## A crystal among crystals that contain zinc with the target effective hole mass

My goal was to find, among 11 crystals that contain zinc, one whose effective hole mass comes to 0.438 mₑ within 0.010 mₑ. I ran LDA calculations in VASP for one candidate at a time.

I already had the band gap of every candidate from previous calculations, listed below.

| candidate | structure | band gap (eV) |
|---|---|---|
| ZnO | wurtzite | 0.787 |
| MgZn4CdO6 | R3 | 0.909 |
| Zn5CdTe3Se3 | Cm | 0.601 |
| Mg2Zn3CdSe6 | P31m | 1.334 |
| ZnCd3Se4 | Cm | 0.507 |
| MgZn2Se3 | Imm2 | 1.633 |
| ZnCdSn2O6 | R3 | 1.337 |
| Zn6Te4SeS | P3 | 0.741 |
| ZnS | P6_3mc | 2.175 |
| Mg6ZnCdS8 | Cmmm | 0.841 |
| MgZnCdTe3 | Imm2 | 1.274 |

The choice was guided by earlier results on crystals that contain zinc: those with a larger band gap mostly also have a larger effective hole mass.

The first candidate was Zn5CdTe3Se3. Its effective hole mass is 0.208 mₑ. Too low. Next I took ZnO, whose band gap is larger (0.787 eV), and got 0.438 mₑ. So this one fits, and I did not need to look further.